## Tuning the strain normal to the plane of Ti4NbN5 (I4/m) by biaxial strain in the (001) plane

To establish the biaxial strain in the (001) plane at which the strain normal to the plane of Ti4NbN5 (I4/m) equaled 0.587 % to within 0.100 %, a series of PBE calculations was run in VASP. Only the settings -3, -1.5, +1.5 and +3 % were available for the calculations.

The starting point was +3 %, with a result of −1.419 %. The next step followed from the fact that a crystal that is stretched in a plane usually gets thinner across it. Given that the value so far was too low, −1.5 % was evaluated and produced 0.655 %. At −1.5 %, the 0.655 % obtained met the target. The search required two runs. Interpolated between the runs, the value of 0.587 % corresponded to a setting of about −1.35 %.